The question is at which pressure the mean nearest-neighbour distance of KCdF3 (cubic perovskite) reaches 2.33 Å, within 0.01 Å. Calculations with LDA in the unnamed code answer it. The calculations cover only the settings 0, 3, 6 and 12 GPa.

Starting at 6 GPa, the value is 2.28 Å. So far the value is too low. It is known that pressure usually brings the atoms closer together. The search therefore moves to 0 GPa, which gives 2.33 Å. This is within the tolerance. The search ends here.